This search seeks the strain along [110] under uniaxial stress for which the density of Hf4CN2 (I-4m2) equals 13.129 g/cm³ within 0.008 g/cm³. All runs are PBE calculations in the unnamed code. Only the settings -2.25, -1.5, -0.75 and 0 % are available for calculation.

A first calculation at -1.5 % gives 13.108 g/cm³. The last result was too low. The relevant physical fact is that stretching a crystal usually lowers its density. Accordingly, -2.25 % was chosen next. This run gave 13.147 g/cm³. The search stops at the neighbouring settings -2.25 % and -1.5 %. The target of 13.129 g/cm³ lies between the two results. Neither of them is within the tolerance. We report -2.25 % as the closest, with 13.147 g/cm³. A straight-line estimate between the two gives about -1.90 %.